Matching a target minimum direct gap within a set of crystals of space group P3m1

Among 11 crystals of space group P3m1, one with a minimum direct gap within 0.10 eV of 3.62 eV is sought. Calculations are performed with TASK in GPAW 26.7.0 for a single candidate at a time. Prior to these calculations, all structures were relaxed with PBEsol.

As a basis for the selection, the table lists the previously known mean atomic mass of each candidate.

```
candidate  mean atomic mass (u)
GaAlN2                     31.2
Pb2SeS                    131.4
Zn2TeSe                    84.3
Cd2SeS                     84.0
AlIn2As3                   80.2
GaAlAs2                    61.6
CdHgS2                     94.3
MgZnSe2                    61.9
GaAlP2                     39.7
ScAl7N8                    21.6
AlGa5P6                    46.8
```

The choice of candidates is guided by earlier results for crystals of space group P3m1, in which a higher mean atomic mass mostly accompanies a smaller minimum direct gap.

1. The first candidate is Zn2TeSe, with a calculated minimum direct gap of 1.88 eV.
2. Since the result is too low, the search moves to a lower mean atomic mass. The candidate GaAlN2, whose mean atomic mass is 31.2 u, gives 4.24 eV.
3. According to a linear estimate based on the last two results, the target corresponds to a mean atomic mass of about 45.1 u. AlGa5P6, at 46.8 u, is the closest candidate remaining and gives 2.44 eV.
4. Drawing a straight line through the two most recent results, one expects the target at a mean atomic mass of roughly 36.6 u. Among those left, GaAlP2 (39.7 u) is nearest, and its result is 2.72 eV.

The screening stops here without a result. Taken together, the computed values and the selection rule indicate a mean atomic mass between 31.2 u and 39.7 u for the wanted crystal, and none of the candidates still untried lies in that range. The value closest to the target of 3.62 eV was 4.24 eV, obtained for GaAlN2.